The question is at which share of S replaced by Te the effective hole mass of Zn5CdSe3S3 (Cm) reaches 0.218 mₑ, to within 0.005 mₑ. We answer it by calculation with LDA in VASP 6.6.1. We should keep in mind that runs can only be made at the following settings: 0, 33.3, 66.7 and 100 %.

The first run, at 100 %, gives 0.208 mₑ. The first run used a setting at one end of the available range, and its value came out too low. Only settings on one side remain, so the next run uses 33.3 %. It gives 0.246 mₑ.

With the target between the values at 33.3 % and 100 %, we choose 66.7 %, which sits between them, and get 0.221 mₑ. That meets the tolerance, and we can stop after three runs. Interpolated between the runs, the exact value of 0.218 mₑ would lie near 74.4 %.